**Finding a crystal with the right minimum direct gap among crystals of space group R3m that contain phosphorus**

We want to find, among 8 crystals of space group R3m that contain phosphorus, a crystal with a minimum direct gap of 0.362 eV, allowing 0.080 eV either way. The minimum direct gap is calculated for one candidate after another with HSEsol in VASP. Before these calculations, the crystal structures had been relaxed with a different method, r2SCAN. Each candidate's mean atomic mass is known in advance and appears in the table.

```
candidate   mean atomic mass (u)
Al2B3P5                    24.13
AlGa4P5                    46.07
Ga2AsP                     61.34
AlGa2In2P5                 55.09
In5As4P                    90.48
Ga5SbAs2P2                 68.22
Al5SbAs2P2                 46.85
B5SbAs2P2                  38.76
```

Among crystals of space group R3m that contain phosphorus, earlier results show that the minimum direct gap is mostly smaller when the mean atomic mass is higher. This guides our choice of candidate.

Starting with B5SbAs2P2, we get a minimum direct gap of 2.492 eV. The result is above the target. Following the rule of thumb, we move to a higher mean atomic mass and choose In5As4P (90.48 u), which gives 0.407 eV. This is within the tolerance of the target, so this crystal is the one we were looking for.